## How to tune the volume per atom of KNbCu2Se4 (Ama2) through the biaxial strain in the (001) plane

At which biaxial strain in the (001) plane does the volume per atom of KNbCu2Se4 (Ama2) reach 27.17 Å³? We allow a tolerance of 0.05 Å³ and find the answer with MACE-MPA-0 calculations in MACE. We cannot choose any setting we like here. The only ones we can run are -2.4, -1.6, -0.8 and 0 %.

The first run, at 0 %, gives 27.57 Å³. At this point the result is too high. Here a basic fact helps us: stretching a crystal usually gives it more volume. Following it, we choose -1.6 % for the next run and obtain 26.84 Å³.

If we draw a straight line through the last two results, it meets the target at roughly -0.88 %. We take the closest available setting, -0.8 %, and get 27.20 Å³. This is close enough to the target of 27.17 Å³, so the search ends after three runs.

For reference, here are all the runs from this example, listed in the order they were made.

```
strain (%)  volume per atom (Å³)
0                          27.57
-1.6                       26.84
-0.8                       27.20
```